For Al4As3P (Pmm2), the question is which biaxial strain in the (001) plane yields a minimum direct gap of 2.04 eV within 0.01 eV. Calculations with HSE06@PBE, carried out in GPAW 26.7.0, provide the answer. All calculations start from crystal structures that were first relaxed with r2SCAN. No settings other than 0, +0.75, +1.5 and +2.25 % were considered in the runs.

Starting at 0 %, the result is 2.08 eV.
Starting from an end setting, the search obtained a value above the target, so only settings on the opposite side remain under consideration. Of these, +0.75 % is taken next and gives 2.04 eV.
The value falls within the tolerance, and the search stops here, having used two runs.